**Finding the pressure for a set density of states near the Fermi level in BaSrRu2O6 (Imm2)**

The task is to find the pressure that brings the density of states near the Fermi level of BaSrRu2O6 (Imm2) to 0.567 states/eV per atom, within 0.020 states/eV per atom. Each run uses PBEsol in SIESTA. Runs are possible at 0, 5, 10 and 20 GPa only.

Starting at 5 GPa, the calculation gives 0.501 states/eV per atom.

That falls short of the target. To learn which way to go, a second run at 20 GPa follows and returns 0.603 states/eV per atom.

A straight line through the two latest results meets the target near 14.7 GPa. The closest available setting is 10 GPa, which gives 0.526 states/eV per atom.

The settings 10 GPa and 20 GPa are neighbours, and the target of 0.567 states/eV per atom lies between their results, but neither result falls within the tolerance. The closest is 20 GPa, with 0.603 states/eV per atom. A straight line between the two results reaches the target at about 15.3 GPa.